### Search over pressure for a target mean nearest-neighbour distance of Zn3CdTe2Se2 (Pm)

We search for the pressure that brings the mean nearest-neighbour distance of Zn3CdTe2Se2 (Pm) to 2.5200 Å ± 0.0010 Å, using MACE-MPA-0+D3(BJ) in MACE. The accessible settings are limited to 0, 0.5, 1 and 1.5 GPa.

A first calculation at 0 GPa returns 2.5353 Å. The search moves to 1 GPa, because the value is too high and pressure usually brings the atoms closer together. The result there is 2.5197 Å. The value of 2.5197 Å at 1 GPa is within tolerance, so the search stops after two runs.